**A search among nitrogen-doped crystals that contain oxygen for a chosen substitution energy**

Among 9 nitrogen-doped crystals that contain oxygen, I wanted to find one with a substitution energy of 2.3 eV, allowing 0.1 eV. Rather than calculating all of them, I computed the substitution energy with r2SCAN in the unnamed code for one candidate after another.

From earlier calculations, the change in volume per atom of each candidate is already known. I list these values in the following table.

\begin{tabular}{lrrr}
\hline
candidate & crystal structure & defect & change in volume (\%) \\
\hline
Ba2Nb5O9 & P4/mmm & N-doped, cell of 32 atoms & 0.138 \\
La2MgHfO6 & P2\_1/c & N-doped, cell of 40 atoms & 0.476 \\
PaSO & half-Heusler & N-doped, cell of 24 atoms & -1.557 \\
CuPb2TeO6 & I4/m & N-doped, cell of 50 atoms & 1.278 \\
Li3AsO4 & Pmn2\_1 & N-doped, cell of 32 atoms & 0.983 \\
InCu7O4 & C2/m & N-doped, cell of 24 atoms & -1.786 \\
K6Si2O7 & P2\_1/c & N-doped, cell of 30 atoms & 1.040 \\
Sr2TaGaO6 & I4/m & N-doped, cell of 30 atoms & 0.788 \\
LiInO & P4/mmm & N-doped, cell of 24 atoms & 0.963 \\
\hline
\end{tabular}

For nitrogen-doped crystals that contain oxygen, previous results indicate that the substitution energy is mostly higher when the change in volume per atom is larger. This tells me which candidate to take next.

The first candidate is N-doped La2MgHfO6, with a substitution energy of 5.6 eV. Since the value exceeds the target, the next candidate should have a smaller change in volume per atom. I chose N-doped PaSO (−1.557 %) and obtained −3.2 eV. As the value is too low, I went on to N-doped Ba2Nb5O9, whose change in volume per atom of 0.138 % is larger. The calculation gives 2.6 eV. The search therefore ends without a match. Taken together with the rule I followed in choosing candidates, the results so far place the wanted crystal at a change in volume per atom between −1.557 % and 0.138 %, yet none of the candidates I have not tried falls in that interval. The nearest result came from N-doped Ba2Nb5O9, at 2.6 eV.